The question considered here is which biaxial strain in the (0001) plane gives Mo4SeS7 (P3m1) a mean nearest-neighbour distance of 2.4001 Å, to within 0.0010 Å. It is answered with PBE+D3(BJ) calculations carried out in VASP. The set of settings at which calculations were possible is limited to -4.5, -3, -1.5 and 0 %.

The first calculation, at 0 %, gives 2.4100 Å. The value obtained so far is too high. Since stretching a crystal usually moves its atoms apart, the next run uses -3 %, which gives 2.3914 Å.

A straight line through the last two results reaches the target at about -1.6 %. The nearest available setting is -1.5 %, which gives 2.4003 Å. Since this agrees with the target of 2.4001 Å to within the tolerance, the search concludes after three runs.